What we set out to find was the pressure that brought the mean nearest-neighbour distance of Mg2ZnC3N6 (C2/m) to 1.461 Å within 0.002 Å, using BEEF-vdW calculations in VASP 6.6.1. Only the settings 0, 4, 8 and 16 GPa are admissible for the calculations.

The first run, at 0 GPa, gave 1.479 Å. Since pressure usually brings the atoms closer together, and our value was too high, we went to 4 GPa next. It came out at 1.468 Å.

We drew a straight line through the last two points, which hit the target near 6.5 GPa. We ran at 8 GPa, the closest setting we had, and got 1.456 Å. In the end no setting worked. The target of 1.461 Å lay between the results for 4 GPa and 8 GPa, which were neighbours, but neither result fell within the tolerance. The closer one was 8 GPa, with 1.456 Å. A straight line between the two results reached the target at about 6.3 GPa.